Calculations with PBEsol in VASP determine the share of Ni replaced by Pd at which Ni2CuSn (Heusler) has a volume per atom of 14.81 Å³, to within 0.10 Å³. The available settings are limited to 0, 25, 50, 87.5 and 100 %.

At 25 % the result is 13.50 Å³. Below target, direction not yet known. A second run at 50 % yields 14.08 Å³.

By a linear estimate the target lies at about 81 %. The next run is at the nearest available setting, 87.5 %: 14.87 Å³. The target was 14.81 Å³. This result is within tolerance, and the search stops here.

The following table lists each of the runs above in the order in which they were carried out.

| share replaced (%) | volume per atom (Å³) |
|---|---|
| 25 | 13.50 |
| 50 | 14.08 |
| 87.5 | 14.87 |